We look for the biaxial strain in the (100) plane that brings the density of Al3Ga2As2P3 (Cm) to 3.685 g/cm³. A deviation of 0.010 g/cm³ is allowed. The method is SevenNet-0, in SevenNet. Runs are possible only at -4.5, -3, -1.5 and 0 %.

We begin at 0 % and get 3.526 g/cm³. At this point the value is too low. The next setting follows from a known fact: stretching a crystal usually lowers its density. So we take -1.5 %. This gives 3.586 g/cm³. From the last two runs, a straight line puts the target at about -4.0 %. The nearest setting is -4.5 %. There we get 3.714 g/cm³. The target lies between the results at -4.5 % and -1.5 %. So the next run is at -3 %, between them. It gives 3.649 g/cm³. No available setting hits 3.685 g/cm³. It lies between the results for -4.5 % and -3 %, and both are outside the tolerance. The best is -4.5 %, with 3.714 g/cm³. A straight line between the two results gives about -3.8 %.